Finding the biaxial strain in the (001) plane that gives Al2NiRu (P4/mmm) the wanted maximum zone-centre phonon frequency without LO shift

Here the target is a maximum zone-centre phonon frequency without LO shift of 404.1 cm⁻¹ for Al2NiRu (P4/mmm), within 0.8 cm⁻¹, and the quantity we vary is the biaxial strain in the (001) plane. Calculations are done with PBEsol in VASP. Keep in mind that calculations are available only at 0, +1, +2 and +3 %, so the answer has to be one of these settings.

A first run at +2 % gives 398.1 cm⁻¹.

Since the result lies below the target and a single run shows no trend, we add a run at +3 %. It gives 403.7 cm⁻¹. The target is met within the tolerance, and the search is complete.